A series of PBEsol calculations with VASP was used to identify the pressure at which the maximum atomic spin moment of Co2Ni2Pd (R-3m) comes to 1.726 μB, within 0.005 μB. Calculations are available only at the following settings: 0, 5, 10 and 20 GPa.

At 0 GPa, the calculation gives 1.763 μB. The first run used the extreme setting and returned a value that was too high. This left settings on a single side of it, of which 10 GPa was tried next. The result was 1.715 μB. The target lies between the results at 0 GPa and 10 GPa, so the next run was made at 5 GPa. It gives 1.738 μB. Between the neighbouring settings 5 GPa and 10 GPa, the computed values enclose the target of 1.726 μB, yet both lie outside the tolerance. The best available result is therefore that of 10 GPa, 1.715 μB. On linear interpolation, the target would be reached at approximately 7.6 GPa.